At which biaxial strain in the (001) plane does the maximum zone-centre phonon frequency without LO shift of TiAl3 (I4/mmm) reach 340.23 cm⁻¹, within 2.00 cm⁻¹? We answer this with PBEsol calculations in the unnamed plane-wave code. The accessible settings are restricted to -0.75, 0, +0.75 and +1.5 %.

We begin at 0 % and obtain 350.21 cm⁻¹. Too high, but the trend is not yet known. A second run at +1.5 % yields 329.02 cm⁻¹. A straight line through the last two runs reaches the target at about +0.71 %. The nearest available setting, +0.75 %, gives 339.54 cm⁻¹. This is within tolerance of the target, and no further runs are needed.